# Adjustment of biaxial strain in the (001) plane to reach a set density for Fe2CoPd (Cmmm)

The question was at which biaxial strain in the (001) plane the density of Fe2CoPd (Cmmm) would be 8.92 g/cm³, with a tolerance of 0.01 g/cm³. It was answered by runs with PET-OMat-S in UPET 0.3.1. Only the settings 0, +0.5, +1 and +1.5 % were open to calculation.

The run at 0 % came first and gave 9.04 g/cm³. It was known that stretching a crystal usually lowers its density. As the value was too high, +0.5 % was chosen next, and it gave 9.00 g/cm³. From the last two runs, a linear estimate placed the target at roughly +1.50 %. The nearest setting available was +1.5 %, which gave 8.92 g/cm³. This met the tolerance, and the search stopped after three runs.

Each of the runs described above appears in the table below, in the order in which it was made.

```
strain (%)  density (g/cm³)
0                      9.04
0.5                    9.00
1.5                    8.92
```